This entry follows a search through 10 crystals of two elements for a mean nearest-neighbour distance of 3.049 Å, within 0.010 Å. Each candidate is calculated in turn with PBEsol, using VASP.

We already have the mean atomic mass for all candidates, as shown here:

```
candidate             mean atomic mass (u)
CuC6 (P6/mmm)                        19.37
Al3Au (Cu3Au type)                   69.48
BaSi4 (I4/mmm)                       49.93
Hf5Te4 (I4/m)                       155.87
CaNi2 (cubic Laves)                  52.49
GdAl2 (cubic Laves)                  70.40
AlAg (Pmmn)                          67.43
Ta3W4 (I4mm)                        182.60
In2Si (antifluorite)                 85.91
InTe3 (R3m)                         124.40
```

The choice is guided by earlier results for crystals of two elements, where the mean nearest-neighbour distance is mostly larger when the mean atomic mass is higher.

The first candidate is GdAl2, with a mean nearest-neighbour distance of 2.928 Å.

Too low. We move to a higher mean atomic mass and try In2Si (85.91 u), which gives 2.882 Å.

That went the wrong way: In2Si is further from the target, which shows that the mean atomic mass doesn't decide everything. We carry on. Since that is too low, we pick InTe3, whose mean atomic mass is higher at 124.40 u. Its result is 3.044 Å.

This crystal is the one we were after, and the search ends.